This section searches 13 crystals of two elements for one whose mean nearest-neighbour distance is 1.62 Å, within 0.07 Å. Each candidate is calculated in turn with MACE-MPA-0+D3(BJ) in MACE 0.3.16.

The candidates are listed below together with their known mean atomic masses.

| candidate | mean atomic mass (u) |
|---|---|
| SiO2 (P6_422) | 20.03 |
| BAs (zinc blende) | 42.87 |
| Cs2S3 (Cmc2_1) | 72.40 |
| AlN (P6_3/mmc) | 20.49 |
| AgI (wurtzite) | 117.39 |
| RbBr (rock salt) | 82.69 |
| BaI2 (CdI2 type) | 130.38 |
| CO2 (I-42d) | 14.67 |
| BrF3 (Cmc2_1) | 34.22 |
| CdS (NiAs type) | 72.23 |
| GaTe (P6_3mc) | 98.66 |
| Ta2O5 (Cm) | 63.13 |
| Sb2Se3 (Pnma) | 96.09 |

For crystals of two elements, earlier results indicate that the mean atomic mass and the mean nearest-neighbour distance tend to rise together: a higher mean atomic mass mostly means a larger mean nearest-neighbour distance. The choice of candidates follows this.

BAs is calculated first. Its mean nearest-neighbour distance is 2.07 Å. The result is too high. Turning to a lower mean atomic mass, the next candidate is SiO2 (20.03 u), which gives 1.62 Å. With this, the search has found the crystal it was looking for after two runs.